Which of 14 crystals with the cubic perovskite structure has an effective electron mass of 0.257 mₑ, within 0.010 mₑ? To answer this, the candidates are calculated one at a time with SCAN in GPAW 26.7.0.

Below, the band gap of each candidate is given. All values stem from earlier calculations.

```
candidate  band gap (eV)
CsPbI3              1.51
CsPbCl3             2.26
CsCdF3              3.97
HfGeO3              1.66
KTaO3               2.59
KPbCl3              2.26
CsPbBr3             1.87
CsCdBr3             1.34
CsSnBr3             0.67
HfSnO3              2.12
SrHfO3              4.30
HfPbO3              2.78
CsGeBr3             0.67
KPbBr3              1.84
```

Earlier work on crystals with the cubic perovskite structure gives a rule. A larger band gap mostly means a larger effective electron mass. The search follows this rule.

The search starts with CsPbI3. It gives 0.167 mₑ. The result is too low. The next candidate is CsPbCl3, with a larger band gap of 2.26 eV. It gives 0.269 mₑ. By a linear estimate, the target needs a band gap of about 2.17 eV. Among the remaining crystals, HfSnO3 is closest (2.12 eV). It gives 0.264 mₑ. This crystal fits. Three runs were made in all.